# Young's modulus across crystals that contain rhenium: search for a target value

Among 11 crystals that contain rhenium, I searched for one whose Young's modulus is 111.49 GPa to within 10.00 GPa. Each candidate was calculated separately with PET-OMat-S in UPET.

From earlier calculations I already have the volume per atom for every candidate, as shown in the following table.

| candidate | volume per atom (Å³) |
|---|---|
| NiReP (P-62m) | 12.059 |
| CrCo2ReP2 (Pmn2_1) | 11.536 |
| CoReP (Pnma) | 11.917 |
| FeReS4 (P2/m) | 15.041 |
| Co2ReMoP2 (Pmn2_1) | 12.032 |
| Hf6Ga2Re (P-62m) | 20.082 |
| ReTeS (F-43m) | 21.773 |
| Y2Re4GeSnC2 (Amm2) | 17.233 |
| Mg2ReB6 (P6/mmm) | 9.188 |
| ReBC (P6_3mc) | 8.755 |
| Ta2ReMoP4 (P3m1) | 15.100 |

For crystals that contain rhenium, earlier results show that a larger volume per atom mostly goes with a lower Young's modulus, and I choose the next candidate on that basis. I started with Ta2ReMoP4 and obtained 302.29 GPa. To bring the value down, I picked ReTeS, with a larger volume per atom (21.773 Å³), and got 106.46 GPa. With this result inside the tolerance, I have found the crystal, after two runs.